Calculations with PBE in FLEUR MaX-R8.1 are used to find which of 12 crystals that contain ruthenium has a density of states near the Fermi level of 0.8 states/eV per atom, within 0.1 states/eV per atom. They are made for one candidate at a time.

The following table lists the known mean atomic mass of every candidate.

```
candidate,mean atomic mass (u)
Ru2Mo2CN3 (P3m1),56.01
Sr2RuPbO6 (I4/m),57.95
TiNbRu2 (P4/mmm),85.73
Ru6GePb (P-6m2),110.78
CoNi2RuB4 (Pm),40.08
Sr2ZrRuO6 (I4/m),46.35
TaCo2Ru (P4/mmm),99.97
CoAg2Ru (Heusler),93.94
Co3Ni3Ru2 (P4mm),69.38
La2AlRuO6 (C2/m),50.19
LaRu2Si2 (I4/mmm),79.44
PtRu3 (Cu3Au type),124.57
```

Within crystals that contain ruthenium, earlier results show a higher mean atomic mass mostly paired with a higher density of states near the Fermi level, and this is what guides the choice here.

Starting with TaCo2Ru, we find a density of states near the Fermi level of 1.1 states/eV per atom. Since the value is too high, the next candidate is TiNbRu2, with a lower mean atomic mass of 85.73 u. Its result is 0.8 states/eV per atom. With this, the crystal that matches the target of 0.8 states/eV per atom has been found.